### Tuning the minimum optical phonon frequency of Cd2TeSe (P-4m2) by biaxial strain in the (001) plane

The aim is to find the biaxial strain in the (001) plane that gives Cd2TeSe (P-4m2) a minimum optical phonon frequency of 38 cm⁻¹, to within 1 cm⁻¹. Runs with PBE in VASP settle the question. Runs are available only at the following settings: -4.5, -3, -1.5 and 0 %.

The search starts at 0 %, which gives 41 cm⁻¹.

A first run at the edge of the range gave too high a value. There is nothing further out to try, so the search moves inward to −1.5 %, which yields 38 cm⁻¹.

That is within the tolerance of the target, so the search ends after two runs in total.